For Ge (P4_32_12), we search for the thickness of a hydrogen-capped film with (001) faces that gives a band gap of 1.54 eV within 0.06 eV. The calculations use PBE in SIESTA 5.4.2. Only the settings 3.6, 5.3, 7.1 and 8.9 Å are open to calculation.

A first calculation at 5.3 Å gives 1.89 eV.

The result exceeds the target, but one run alone does not indicate the direction. A second run at 3.6 Å gives 2.83 eV.

The last step goes the wrong way, so we turn to 8.9 Å, on the other side, and obtain 1.39 eV.

Since the results at 5.3 Å and 8.9 Å bracket the target, the next run is at 7.1 Å, between the two. It gives 1.54 eV.

With this value inside the tolerance, no further run is needed.